Setting the minimum direct gap of GaAlN2 (P3m1) by strain along [1-100] under uniaxial stress

Target: a minimum direct gap of 3.808 eV for GaAlN2 (P3m1), within 0.010 eV. Setting: strain along [1-100] under uniaxial stress. Method: HSE06@PBE in GPAW. The geometries come from an earlier relaxation with PBE. Runs can be done only at 0, +1.2, +2.4 and +3.6 %, and at no other settings.

Run one is at 0 % and comes out at 3.887 eV.

Run one used an extreme setting, and its value was too high. That leaves settings on one side only, and +2.4 % comes next, giving 3.723 eV.

Drawing a straight line through the last two results puts the target near +1.2 %. We run the nearest available setting, +1.2 %, and get 3.807 eV.

That falls within tolerance, which finishes the search in three runs.